The question here is at which strain along [001] under uniaxial stress the volume per atom of ScNbO4 (P2/c) reaches 11.500 Å³, within 0.009 Å³. Calculations with HISS in the unnamed code answer it. Since the calculations can only be done at -2, -1, 0, +1 and +2 %, the question really comes down to which of these settings gets closest.

I started at 0 %, which gives 11.451 Å³.
The current result is too low, and stretching a crystal usually gives it more volume. Putting those two together, the next setting to try was +1 %. It gave 11.499 Å³.
This is close enough to the target of 11.500 Å³, and the search ends after two runs.